The task was to identify which of 13 crystals of space group P4/nmm has a density of 6.66 g/cm³ within 0.30 g/cm³. The density was computed successively for individual candidates with PBE in VASP 6.6.1.

The following table gives the known mean atomic mass of each candidate.

```
candidate  mean atomic mass (u)
IrC                      102.12
LaYN2                     63.96
KSiH                      22.73
LiTaO2                    54.97
ZrFeOs                   112.43
ZnTl2                    158.05
CaClF                     31.51
HgRhSi                   110.53
BaSnF4                    55.34
ReCl                     110.83
NaOs                     106.61
In3SbAs2                 102.68
HfCd2                    134.44
```

For crystals of space group P4/nmm, earlier results indicate that the density is mostly higher where the mean atomic mass is higher. The search made use of this relation. The calculation for HgRhSi, taken first, gives 10.21 g/cm³. As the result exceeds the target, we turned to a crystal with a lower mean atomic mass, namely LaYN2 (63.96 u), which yields 6.41 g/cm³. The result lies within the tolerance, and this crystal is therefore the one sought.